**A target refractive index among crystals that contain lead**

We have 12 crystals that contain lead and want one whose refractive index is 2.340, plus or minus 0.040. One candidate at a time, we calculate it with PBEsol in VASP. The table below lists the band gap for every candidate, taken from earlier calculations.

<table>
<tr><th>candidate</th><th>band gap (eV)</th></tr>
<tr><td>SrZrSnPbO6 (F-43m)</td><td>3.2</td></tr>
<tr><td>HfTiPb2O6 (Fm-3m)</td><td>2.4</td></tr>
<tr><td>Cs2PbO3 (Cmc2_1)</td><td>1.6</td></tr>
<tr><td>SiPbO3 (cubic perovskite)</td><td>1.6</td></tr>
<tr><td>PbCl2 (Pnma)</td><td>3.8</td></tr>
<tr><td>SrPb3F8 (Pm-3m)</td><td>4.6</td></tr>
<tr><td>Ca3PbF8 (Pm-3m)</td><td>4.9</td></tr>
<tr><td>SnPbO3 (R3m)</td><td>1.2</td></tr>
<tr><td>BaHf2PbO6 (Pmm2)</td><td>3.5</td></tr>
<tr><td>ZrTiPb2O6 (Fm-3m)</td><td>2.3</td></tr>
<tr><td>SnPbF4 (P4/mmm)</td><td>3.2</td></tr>
<tr><td>HfPbO3 (P4mm)</td><td>2.2</td></tr>
</table>

So for crystals that contain lead, the earlier results suggest a rule: when the band gap is larger, the refractive index is mostly lower. We use that to pick candidates.

1. We start with SrPb3F8, and its refractive index comes out at 1.765.
2. Too low. We go to a smaller band gap and take HfTiPb2O6, whose band gap is 2.4 eV. That gives 2.741.
3. Too high. We go to a larger band gap and take PbCl2, whose band gap is 3.8 eV. That gives 2.283.
4. If we draw a straight line through the last two points, the target sits at a band gap near 3.6 eV. The closest remaining candidate is BaHf2PbO6, at 3.5 eV, which gives 2.309.

So this crystal is the match, and the search ends after four runs.